Target Fermi velocity within a set of crystals of the CsCl type

The aim is to find which of 14 crystals of the CsCl type has a Fermi velocity of 3.67 ×10⁵ m/s, to within 0.40 ×10⁵ m/s. The Fermi velocity is calculated for one candidate at a time with WC in Elk. Note on method: the structures were relaxed with PBE ahead of, and independently of, the calculations reported here.

The candidates, with their previously known mean atomic masses, are these:

| candidate | mean atomic mass (u) |
|---|---|
| InAg | 111 |
| SrCd | 100 |
| CuSn | 91 |
| HgTe | 164 |
| VFe | 53 |
| TiCo | 53 |
| GaCo | 64 |
| SrTl | 146 |
| TiFe | 52 |
| AlRh | 65 |
| InCu | 89 |
| VRu | 76 |
| GaTe | 99 |
| AlFe | 41 |

Previous results show a tendency, within crystals of the CsCl type, for a higher mean atomic mass to go with a higher Fermi velocity. This informs the order in which candidates are examined.

1. First to be calculated is VRu, with a Fermi velocity of 2.96 ×10⁵ m/s.
2. Since the result is below the target, CuSn is chosen next for its higher mean atomic mass of 91 u. Its result is 12.08 ×10⁵ m/s.
3. The result lies above the target. The next choice, InCu, has a lower mean atomic mass of 89 u and gives 10.90 ×10⁵ m/s.

No crystal meeting the requirement was identified. The results gathered so far, together with the selection rule, indicate a mean atomic mass in the range 76 u to 89 u. There is no untried candidate in that range. Of the crystals examined, VRu came nearest, at 2.96 ×10⁵ m/s.